Among 13 crystals that contain calcium, which one has a mean nearest-neighbour distance of 3.24 Å, within 0.03 Å? To answer this, we calculate the mean nearest-neighbour distance with HSE06 in the unnamed code, one candidate after another. Each candidate is listed with its mean atomic mass, which is known beforehand.

| candidate | structure | mean atomic mass (u) |
|---|---|---|
| SrCa4O5 | C2/m | 32.8 |
| Ca3GeO | Pm-3m | 41.8 |
| BaCaPb4 | Pnma | 167.7 |
| CaSiF6 | Fm-3m | 22.8 |
| SrCaGe2O6 | Pmma | 36.9 |
| Ca3GaO | Pm-3m | 41.2 |
| CaCd3O4 | Pm-3m | 55.2 |
| Ca2Ge3O8 | C2/m | 32.8 |
| Sr4CaO5 | I4/m | 47.1 |
| Ca2Ti2O5 | P4/mmm | 28.4 |
| Sr2CaRuO6 | I4/m | 41.2 |
| Ca2AlRuO6 | Fm-3m | 30.4 |
| Ca2SiO4 | I4/mmm | 24.6 |

Earlier results suggest a rule that holds for crystals that contain calcium. Where the mean atomic mass is higher, the mean nearest-neighbour distance is mostly larger as well. We follow this rule in choosing candidates.

A first calculation, for SrCa4O5, gives a mean nearest-neighbour distance of 2.38 Å. The result lies below the target. We therefore turn to a crystal with a higher mean atomic mass: BaCaPb4, at 167.7 u. Its value is 3.23 Å. This crystal meets the requirement, and the search ends.